**Volume per atom across crystals that contain aluminium: search for a target value**

The goal is a volume per atom of 22.740 Å³, with a tolerance of 0.600 Å³. We go through 10 crystals that contain aluminium one at a time and calculate the volume per atom with PBEsol in the unnamed code. Below, each candidate appears with its known mean atomic mass.

```
candidate    structure  mean atomic mass (u)
Ga3AlAs4            Cm                 66.98
ScAlN2              Cm                 24.99
Al12NiAgRh2     I4/mmm                 43.51
TiAl           WC type                 37.42
Al5NiPt            R3m                 55.53
NbMnAlCo         F-43m                 58.44
Mn2Al           I4/mmm                 45.62
AlGaHgSe4          I-4                 87.60
AlCu2Ru        Heusler                 63.79
LaAl         CsCl type                 82.95
```

For crystals that contain aluminium, earlier results indicate that the mean atomic mass and the volume per atom mostly rise together. The search therefore picks candidates by their mean atomic mass.

We start with Mn2Al, which gives 11.210 Å³. Since the value is too low, the next choice is LaAl, with a higher mean atomic mass of 82.95 u. The calculation returns 26.410 Å³. We next calculate Ga3AlAs4, whose mean atomic mass of 66.98 u lies nearest to the estimate of about 73.94 u from a straight line through the last two results. It gives 22.708 Å³. This crystal is the one the search looks for, so the search ends here.